### Finding a target electron affinity among sheets that contain selenium

The aim is to find, among 12 sheets that contain selenium, one with an electron affinity of 5.81 eV (tolerance 0.06 eV). Each candidate is calculated in turn with rev-vdW-DF2 in VASP. The band gap of each candidate is known from earlier calculations:

```
candidate	form	band gap (eV)
Sb2Se3	single layer	0.80
PtSnP2Se6	2 layers	0.80
BiSbSe3	turned 180°, Se over Sb	0.39
ZrSn2Se6	single layer	0.22
Ga2Se5	single layer	1.40
ZrHf2Se6	single layer	0.47
Sb6Te7Se2	single layer	0.71
Hf3Se5S	2 layers	0.54
SnSe2	4 layers	0.50
AlSe	5 layers	1.30
Pt2Se3S	2 layers	0.34
ZrSe3	single layer	0.33
```

For sheets that contain selenium, previous results show a trend: larger band gap, mostly smaller electron affinity. The choice of candidates follows it.

1. ZrSe3 first: 5.11 eV.
2. Since the value is too low, a smaller band gap is needed. ZrSn2Se6, with 0.22 eV, gives 5.81 eV.

This crystal meets the target within the tolerance. Total: two runs.